## Biaxial strain in the (11-20) plane and the strain normal to the plane of Al4Ag (P-6m2): locating a target value

Exercise: at which biaxial strain in the (11-20) plane does the strain normal to the plane of Al4Ag (P-6m2) reach -2.26 %, within 0.20 %? We answer this with calculations using PBEsol in VASP. The allowed settings are -2, -1, +1 and +2 %. We cannot run a calculation at any other setting.

The first run is at -1 %. It gives 0.96 %. We have a value that is too high. It is known that a crystal that is stretched in a plane usually gets thinner across it. This points to +1 % as the next setting. That run gives -1.57 %. Draw a straight line through the last two results. It meets the target near +1.5 %. We run at +2 %, the closest setting. The result is -2.36 %. The result lies within the tolerance. We are done after three runs.